Calculations at the PBE level in SIESTA are used here to find, one by one, which of 12 crystals of four elements has a minimum direct gap of 2.46 eV, within 0.10 eV.

Each candidate's volume per atom, taken from earlier calculations, appears in the following table.

| candidate | volume per atom (Å³) |
|---|---|
| MgZnW2O8 (P2) | 11.4 |
| HgPbTeSe (Pmm2) | 38.2 |
| ZrHfSi2O8 (I-4m2) | 11.1 |
| BaHf2SnO6 (P4/mmm) | 14.6 |
| CaSnBi2O6 (R-3) | 15.8 |
| HgPb3SeS3 (Pm) | 32.2 |
| TaPb2BiO6 (Amm2) | 17.8 |
| Mg4TiSiO8 (F-43m) | 10.4 |
| TiSnPb2O6 (I4/m) | 13.3 |
| AlIn3As2P2 (Pm) | 26.6 |
| Al2InAsP2 (Imm2) | 23.7 |
| RbMgInP2 (P-4m2) | 31.7 |

Guiding the choice is a rule from earlier results for crystals of four elements: as volume per atom rises, minimum direct gap mostly falls.

A first calculation on Al2InAsP2 yields 1.28 eV. The value lies below the target. A candidate with a smaller volume per atom is needed. CaSnBi2O6, at 15.8 Å³, gives 2.52 eV. Being within the tolerance, this crystal concludes the search.